Using PBEsol in VASP, we calculate the band gap of 11 crystals that contain selenium one by one until we find a value within 0.1 eV of 2.9 eV.

For each candidate the mean atomic mass is known in advance. The values are as follows.

| candidate | structure | mean atomic mass (u) |
|---|---|---|
| GaCuSe2 | P1 | 73 |
| BeSe | zinc blende | 44 |
| SnSe2 | P3m1 | 92 |
| Na3HSe | Pm-3m | 30 |
| InSe2 | P4/nmm | 91 |
| MgSe | rock salt | 52 |
| Sb2Se3 | R-3m | 96 |
| PtSe2 | fluorite | 118 |
| InSe | P2/m | 97 |
| MgAu2Se2 | I4/mmm | 115 |
| Ga3Se | Cu3Au type | 72 |

In earlier results for crystals that contain selenium, candidates with a higher mean atomic mass mostly showed a smaller band gap. That trend guides the selection here.

The first candidate is InSe, and its band gap comes out at 0.5 eV. Too low. We move to a crystal with a lower mean atomic mass, namely Na3HSe (30 u), which gives 2.8 eV. This is close enough to the target, and the search among the candidates ends here after two runs.